We look for the pressure at which HfAg2MoF12 (Cmmm) has a mean nearest-neighbour distance of 1.9559 Å. A deviation of up to 0.0006 Å is accepted. The calculations use rev-vdW-DF2 in Quantum ESPRESSO. The available settings are limited to 0, 1.5, 3 and 6 GPa.

A first calculation at 0 GPa yields 1.9691 Å. The last value was too high. It is known that pressure usually brings the atoms closer together. We therefore try 1.5 GPa. With this setting the result is 1.9675 Å.

The last step went the right way but not far enough. The next run is at 3 GPa, further on. It gives 1.9640 Å. A straight line through the last two runs reaches the target at about 6.5 GPa. The nearest available setting is 6 GPa. It gives 1.9562 Å. The result lies within the tolerance. The search took four runs in total.

The table below lists all runs described above, in the order in which they were made.

```
pressure (GPa)	mean nearest-neighbour distance (Å)
0	1.9691
1.5	1.9675
3	1.9640
6	1.9562
```